### Finding the strain along [1-100] under uniaxial stress that gives WMo3O8 (P-6m2) a chosen transverse strain

This section looks for the strain along [1-100] under uniaxial stress at which the transverse strain of WMo3O8 (P-6m2) comes to -0.278 % (to within 0.050 %). The calculations use rev-vdW-DF2 in VASP. Only the settings -2, -1, +1 and +2 % are available for calculation.

Starting at -2 %, we obtain 0.531 %. The value so far is too high. Since a crystal that is stretched in one direction usually shrinks across it, the next setting to try is +1 %, which gives -0.267 %. The value lies inside the tolerance, so the search finishes with two runs.